InAlN2 (Cm): finding the biaxial strain in the (001) plane that gives a chosen electronic permittivity

Which biaxial strain in the (001) plane puts the electronic permittivity of InAlN2 (Cm) at 5.563, within 0.004? Calculations with r2SCAN+D3(BJ) in the unnamed plane-wave code settle it. Geometries come from an earlier relaxation with r2SCAN. Runs are only available at -0.75, 0, +0.75 and +1.5 %.

Starting at +0.75 %: 5.589. That is too high, and one run doesn't tell which way to go, so I tried 0 %: 5.564. That is close enough, so the search stops after two runs.